Which of the crystals that contain phosphorus comes closest to the wanted band gap

Which of 11 crystals that contain phosphorus has a band gap of 0.60 eV, within 0.06 eV? The band gap is calculated with LDA in GPAW, one candidate at a time. The crystal structures were relaxed beforehand with r2SCAN. Known values of mean atomic mass for the candidates are listed below.

```json
[
  {"candidate": "Al3BAs2P2 (Pm)", "mean atomic mass (u)": 38},
  {"candidate": "BPS4 (I-4)", "mean atomic mass (u)": 28},
  {"candidate": "Al3InAs2P2 (Pm)", "mean atomic mass (u)": 51},
  {"candidate": "Ga2In4As3P3 (Cm)", "mean atomic mass (u)": 76},
  {"candidate": "Al5GaP6 (Cm)", "mean atomic mass (u)": 33},
  {"candidate": "AlIn3PN3 (P3m1)", "mean atomic mass (u)": 56},
  {"candidate": "Ga6AsP5 (C222)", "mean atomic mass (u)": 54},
  {"candidate": "GaIn2Sb2P (I-4m2)", "mean atomic mass (u)": 96},
  {"candidate": "SiGe5P8 (Pm)", "mean atomic mass (u)": 46},
  {"candidate": "Cd2PCl (P3m1)", "mean atomic mass (u)": 73},
  {"candidate": "Al8Sb6AsP (Amm2)", "mean atomic mass (u)": 66}
]
```

The choice is guided by earlier results for crystals that contain phosphorus. In these, a higher mean atomic mass mostly accompanies a smaller band gap.

For the first candidate, Cd2PCl, the calculated band gap is 0.00 eV.

The result falls short of the target. The next candidate should have a lower mean atomic mass, and AlIn3PN3, at 56 u, is chosen. It yields 0.00 eV.

The value lies below the target. Next comes Al3BAs2P2, which has a lower mean atomic mass, namely 38 u, and gives 0.58 eV.

This crystal fulfils the condition. The search ends after three runs.